I tried to determine the strain along [11-20] under uniaxial stress at which C (P6_3/mmc) reaches a density of 2.325 g/cm³, allowing a deviation of 0.005 g/cm³. All runs were done with rev-vdW-DF2 in VASP 6.6.1. The settings available to me were -4.5, -3, -1.5 and 0 %, and no others.

At 0 %, where I began, the value came out as 2.292 g/cm³. The value so far was too low. Since stretching a crystal usually lowers its density, I moved to -3 %, which gave 2.353 g/cm³.

A straight line through the last two runs reaches the target at about -1.6 %. The nearest setting I could use was -1.5 %, and it gave 2.322 g/cm³. Since this lies within the tolerance, I took it as the final result and stopped.